### Searching among films that contain beryllium for a given ionisation energy

Here the search runs over 9 films that contain beryllium. The aim is an ionisation energy of 5.241 eV, within 0.050 eV, and each candidate is calculated separately with PBEsol in Quantum ESPRESSO.

The table below lists the mean nearest-neighbour distance of each candidate, as known from earlier calculations.

| candidate | crystal structure | film | mean nearest-neighbour distance (Å) |
|---|---|---|---|
| BeO(110) | P4_2/mnm | 4.9 Å | 1.54 |
| BeCdSeS(11-20) | R3m | 7.7 Å | 2.19 |
| ZnBe3Se2S2(11-20) | R3m | 3.6 Å | 2.08 |
| BeTe(110) | zinc blende | 11.9 Å | 2.40 |
| Zn3BeSeS3(11-20) | R3m | 7.5 Å | 2.21 |
| Be2Cd3TeS4(100) | I-4m2 | 7.7 Å | 2.27 |
| Zn2BeS3(11-20) | P3m1 | 7.3 Å | 2.16 |
| ZnBeO2(110) | I-42d | 7.5 Å | 1.68 |
| ZnBeHgTe3(010) | Cm | 8.5 Å | 2.50 |

The choice is guided by what earlier results show for films that contain beryllium: a larger mean nearest-neighbour distance usually comes with a lower ionisation energy. First we calculate ZnBeHgTe3(010), which gives 5.147 eV. Too low. Following the rule of thumb, we choose BeTe(110), whose mean nearest-neighbour distance of 2.40 Å is smaller, and find 5.245 eV. With this, the crystal that matches the target of 5.241 eV has been found.